The question addressed here is at which pressure the lattice parameter b of FeNiAuPt (Pmmm) comes to 3.8281 Å, allowing a deviation of 0.0020 Å. Calculations with PBE, run in VASP, are used to answer it. The settings available for runs are 0, 2, 4 and 8 GPa, and each run uses exactly one of them.

At 0 GPa, the starting point, the calculation yields 3.8383 Å.

The result up to here was too high. Given that pressure usually shortens the lattice parameters, the appropriate next setting was 2 GPa, and it gave 3.8287 Å. The target is reached at 2 GPa, with 3.8287 Å. This took two runs in all.